### Determination of the thickness of a film with (001) faces at which Ta2O5 (C2/c) attains a target ionisation energy

The aim was to find the thickness of a film with (001) faces for which the ionisation energy of Ta2O5 (C2/c) equals 8.059 eV to within 0.020 eV. To this end, PBEsol calculations were run with SIESTA 5.4.2. All structures had been relaxed previously, using r2SCAN. Calculations can be performed only at the following settings: 5.4, 8.1, 10.7 and 13.4 Å.

Initially, 10.7 Å was used, and 8.113 eV was obtained. With the value above the target and only one run available, a second point was required. At 5.4 Å, 7.274 eV was obtained. Since the target is bracketed by the runs at 5.4 Å and 10.7 Å, 8.1 Å was chosen as an intermediate setting. It yielded 8.069 eV. The tolerance is met, and the search is concluded with three runs in total.